Goal: a maximum zone-centre phonon frequency without LO shift of 216.16 cm⁻¹, within 6.00 cm⁻¹, among 10 crystals that contain tellurium. Candidates are run singly with SevenNet-0+D3(BJ) in SevenNet. The volume per atom of each candidate is known from earlier calculations and is listed below.

| candidate | volume per atom (Å³) |
|---|---|
| BiSbTe2S (R3m) | 29.769 |
| InCdAsTe (R3m) | 31.446 |
| ZnTe (P6_422) | 25.336 |
| ZnCdHgTe3 (P3m1) | 32.488 |
| CdHg2Te3 (P3m1) | 35.091 |
| CdHg4Te5 (I-4m2) | 35.166 |
| Mg4TeSe3 (P3m1) | 27.512 |
| Al4Te2SeS (P3m1) | 26.134 |
| Sb4Te3S3 (C2/m) | 28.240 |
| HgCdTe2 (P-4m2) | 35.044 |

In earlier results for crystals that contain tellurium, the volume per atom and the maximum zone-centre phonon frequency without LO shift mostly move in opposite directions. A candidate with a larger volume per atom is therefore expected to have a lower maximum zone-centre phonon frequency without LO shift. First run: CdHg4Te5, giving 144.27 cm⁻¹. The result is below target. Next is InCdAsTe, with a smaller volume per atom of 31.446 Å³, giving 192.74 cm⁻¹. Linear estimate: volume per atom near 29.649 Å³. The nearest remaining candidate, BiSbTe2S at 29.769 Å³, gives 214.21 cm⁻¹. With this result inside the tolerance, this crystal is the answer. The search ends.